Which of the crystals of two elements has the required elastic constant C12

Which of 17 crystals of two elements has an elastic constant C12 of 35.9 GPa, within 5.0 GPa? We calculated the elastic constant C12 for one candidate at a time with PET-MAD-S 1.6 in UPET.

Previous calculations provide the volume per atom for every candidate, listed below.

```
candidate  structure  volume per atom (Å³)
NbMo2         I4/mmm                  16.5
ZnCu6           R-3m                  11.8
YHf2            R-3m                  25.1
NbN          WC type                  11.0
BaBr2       fluorite                  38.4
TaNb3          Fm-3m                  18.2
NiP2            Pa-3                  13.5
Si3C           P-4m2                  14.5
Al2O3           R-3c                   8.5
TaCu          P4/nmm                  15.0
LuAu       CsCl type                  21.3
Al3Cd          P-6m2                  17.6
TaMo       CsCl type                  16.8
BeS         wurtzite                  14.5
GePb3          P-4m2                  36.6
MgPd       CsCl type                  15.7
SiGe5          P-3m1                  22.4
```

For crystals of two elements, earlier results show that a larger volume per atom mostly goes with a lower elastic constant C12. The choice of candidate follows this.

The first candidate is TaMo, with an elastic constant C12 of 119.2 GPa.

That is too high, so next is a crystal with a larger volume per atom: GePb3, at 36.6 Å³. It gives 23.8 GPa.

Too low. A smaller volume per atom should help, so YHf2 (25.1 Å³) comes next, giving 37.8 GPa.

This crystal matches the target of 35.9 GPa, and the search stops.